We search 10 crystals that contain gallium for an effective electron mass of 0.20 mₑ, within 0.01 mₑ, and calculate the effective electron mass for one candidate at a time with PBE in VASP. For the geometry, we rely on a prior relaxation with LDA.

Each candidate's band gap is known from earlier calculations. The values are as follows.

```
candidate             band gap (eV)
BeGaAgS3 (P-1)                  2.1
AlGaO3 (R3c)                    4.2
Ba2GaInO4F2 (I4/mmm)            1.6
Al4GaInN6 (P3m1)                1.6
Sc3GaO6 (R3)                    4.5
Ga2AsP (P3m1)                   0.8
Ga2BP3 (Cc)                     1.1
ScGaInN3 (C2/m)                 1.5
AlGaSbAs (P3m1)                 0.4
Al2GaInO6 (R3)                  3.4
```

For crystals that contain gallium, earlier results link a larger band gap to a larger effective electron mass in most cases, and this guides the choice.

Our first calculation treats Ba2GaInO4F2 and gives an effective electron mass of 0.27 mₑ. Since the last value is too high, the next candidate is ScGaInN3, with a smaller band gap of 1.5 eV. We obtain 0.20 mₑ. The result falls within the tolerance, so this is the crystal the search is after.